**Which biaxial strain in the (100) plane brings Zn2GaCuTe4 (I-42m) to the wanted in-plane stress**

At which biaxial strain in the (100) plane does Zn2GaCuTe4 (I-42m) reach an in-plane stress of 1.1 GPa, within 0.1 GPa? I worked this out with r2SCAN calculations in the unnamed plane-wave code. Only -1.6, -0.8, +0.8 and +1.6 % are available as settings for these runs.

First I tried -1.6 % and got -1.2 GPa.
With the current value too low, and given that more stretching needs more tensile stress, the sensible next step was -0.8 %. It produced -0.6 GPa.
Going by a straight line through the last two points, about +1.47 % should hit the target. The nearest setting, +1.6 %, gave 1.1 GPa.
Since that falls inside the tolerance, no further runs were needed. In total it took three runs.